The question is at which pressure the minimum direct gap of AlB5N6 (Amm2) reaches 3.391 eV, within 0.010 eV. This is answered by calculations with r2SCAN+rVV10 in VASP. The crystal structures had been relaxed beforehand with rev-vdW-DF2, a different method from the one used here. Apart from 0, 2, 4 and 8 GPa, no settings are accessible to the runs.

The initial run was done at 2 GPa and yields 3.293 eV. This is too low, and from one run the direction to go is not known, so a second run is made at 0 GPa. It gives 3.396 eV. The target of 3.391 eV is thus met within tolerance, and the search stops here.